This section records a search for the uniaxial strain along x at which the pressure of WS2 (P6_3/mmc) equals -2.36 GPa to within 0.10 GPa. All runs used PBE+D3(BJ) in the unnamed code. Only the settings +0.6, +1.2, +1.8, +2.4 and +3 % are open to calculation here.

I started at +1.2 %, which gives -1.23 GPa. So far the value is too high. Since stretching a crystal lowers the pressure in it, I moved to +1.8 %, which gives -1.80 GPa. A straight line through the last two runs reaches the target at about +2.39 %. The nearest setting available is +2.4 %, which gives -2.35 GPa. I accepted this value, since it lies within the tolerance, and made no further runs.